The minimum direct gap of crystals that contain gallium and the search for a target value

Among 10 crystals that contain gallium, one with a minimum direct gap of 1.4 eV, within 0.1 eV, is sought. Candidates are calculated one at a time with PBE in VASP. From earlier calculations, the volume per atom of every candidate is already known.

| candidate | structure | volume per atom (Å³) |
|---|---|---|
| K2NaGaAs2 | Ibam | 28.359 |
| Ga3AlN4 | Pc | 11.476 |
| Ga5In2P7 | R3m | 22.410 |
| Sc2GaInN4 | P-42m | 14.244 |
| Al4GaN5 | C2/m | 8.694 |
| La2AlGaO6 | R-3 | 11.661 |
| ScGaO3 | R-3 | 11.022 |
| Ga4AsP3 | P3m1 | 21.553 |
| Sc2AlGaO6 | R-3 | 10.575 |
| YAl2Ga3N6 | Cm | 12.339 |

Earlier results for crystals that contain gallium link volume per atom and minimum direct gap: where the volume per atom is larger, the minimum direct gap is mostly smaller. This rule guides the search.

Al4GaN5 comes first. Its minimum direct gap is 3.6 eV. Since the value is too high, Ga4AsP3 follows, with its larger volume per atom of 21.553 Å³. The result is 0.9 eV. Since the value is too low, Sc2GaInN4 follows, with its smaller volume per atom of 14.244 Å³. The result is 1.8 eV. After three runs, the search ends without a match. The results and the search rule point to a volume per atom between 14.244 Å³ and 21.553 Å³, and none of the remaining untried candidates lies in that range. The closest was Sc2GaInN4, with 1.8 eV.